This search looks for the pressure at which the lattice parameter c of TiWO5 (I4mm) equals 8.547 Å, to within 0.070 Å. All runs are done with PET-OMat-S in UPET. Runs can only be done at 0, 5, 10 and 20 GPa.

The first run, at 0 GPa, gives 9.286 Å. The current result is too high, and pressure usually shortens the lattice parameters. The search therefore continues with 5 GPa, which gives 8.982 Å. Drawing a straight line through the last two results puts the target near 12.2 GPa. The next run is at 10 GPa, the nearest setting available, and gives 8.537 Å. The target is met at 10 GPa, where the value is 8.537 Å. The search needed three runs.